### Selecting from crystals of space group P-3m1 by mean nearest-neighbour distance

We are given 12 crystals of space group P-3m1. We look for one whose mean nearest-neighbour distance equals 2.66 Å to within 0.02 Å. Each candidate is calculated separately with PET-MAD-S 1.6 in UPET 0.3.1. Each candidate's mean atomic mass is given below. These values are known before the search begins.

| candidate | mean atomic mass (u) |
|---|---|
| Sc2InN3 | 41 |
| Ba3ZrSn2O9 | 59 |
| VMoN2 | 44 |
| PtSb2 | 146 |
| Ga3Te2S | 83 |
| W2MoSe9 | 98 |
| Zn3P2 | 52 |
| Rb2LiRhCl6 | 49 |
| K2PtSi2 | 66 |
| Ba3TiSn2O9 | 56 |
| Rb2ZrF6 | 42 |
| Ba3HfSn2O9 | 65 |

For crystals of space group P-3m1, earlier results link the mean atomic mass to the mean nearest-neighbour distance. A higher mean atomic mass mostly comes with a larger mean nearest-neighbour distance. The search follows this trend.

The search begins with Rb2ZrF6, which gives 2.21 Å. The last result lies below the target. We pick Ga3Te2S, since its mean atomic mass of 83 u is higher. Its result is 2.79 Å. From the last two points, a straight line predicts a mean atomic mass of roughly 74 u. The nearest remaining crystal is K2PtSi2, with 66 u. It yields 2.66 Å. The tolerance is met. We have found the crystal after three runs.